Which of 10 crystals of space group P4mm reaches a volume per atom of 16.852 Å³, within 0.600 Å³? PET-OMAD-S calculations in UPET test one candidate at a time. Below, the mean atomic mass of each candidate, known in advance.

| candidate | mean atomic mass (u) |
|---|---|
| Hf2Si2PBr | 87 |
| CsKIBr | 95 |
| Ba2ZrTiO6 | 51 |
| CaTi2PbO6 | 44 |
| Al3PtRhIr | 95 |
| Zn2AlAg2As | 75 |
| Ga2InAsP2 | 65 |
| SrHg2AsP | 119 |
| TiAlAg2 | 73 |
| ZnCu | 64 |

The choice is guided by earlier results for crystals of space group P4mm: a higher mean atomic mass has mostly come with a larger volume per atom.

The search starts with ZnCu, which gives 12.380 Å³.

The result is too low. Next comes TiAlAg2, whose mean atomic mass is higher (73 u). It gives 16.109 Å³.

A straight line through the two latest results reaches the target at a mean atomic mass of about 75 u. Next is Zn2AlAg2As, the closest left at 75 u, giving 16.865 Å³.

The result meets the target of 16.852 Å³, which ends the search with this crystal.